### Biaxial strain in the (10-10) plane required for a given band gap of LiTaO3 (R3c)

Calculations with HSE06 in the unnamed code determine which biaxial strain in the (10-10) plane brings the band gap of LiTaO3 (R3c) to 5.394 eV, within 0.010 eV. Before these calculations, all structures had been relaxed with r2SCAN. The settings at which a run can be performed are -1.6, -0.8, 0, +0.8 and +1.6 %, and no intermediate values are available.

Run 1 is made at 0 %. Result: 5.423 eV. Above target. To find the direction, the next run is made at +0.8 %, which gives 5.357 eV. Final state of the search: no setting within the tolerance. The results for the neighbouring settings 0 % and +0.8 % enclose 5.394 eV. Of the two, 0 % comes closest, at 5.423 eV. The straight-line estimate for reaching the target is about +0.35 %.